You wanted to know which of the 9 crystals of three elements has a transverse speed of sound of 1.6 km/s, within 0.1 km/s. Since the transverse speed of sound has to be calculated for one candidate at a time, I ran them one after another with PET-OMAD-S in UPET 0.3.1. The table below lists the mean atomic mass of each candidate, which was already known.

```
candidate,structure,mean atomic mass (u)
Al4Ru3Os,Im-3m,75
CaMg2Bi2,P-3m1,101
SnPb3Te4,Pm-3m,156
LaRu4As12,Im-3,85
Zn4Te3Se,P-4m2,90
Si4GeSn,C222_1,51
Si3GeC4,P-43m,26
GePbC2,P-4m2,76
La2SeO2,P-3m1,78
```

Earlier results for crystals of three elements show that those with a higher mean atomic mass mostly have a lower transverse speed of sound, and I used this to guide the choice. To begin with I took La2SeO2, which gave 2.4 km/s. To bring the value down, the next candidate needed a higher mean atomic mass, so I took CaMg2Bi2 (101 u), which gave 2.0 km/s. Being too high, the result pointed to a crystal with a higher mean atomic mass. That was SnPb3Te4, at 156 u, with a result of 1.6 km/s. That makes this crystal the one being looked for, and the search stops here.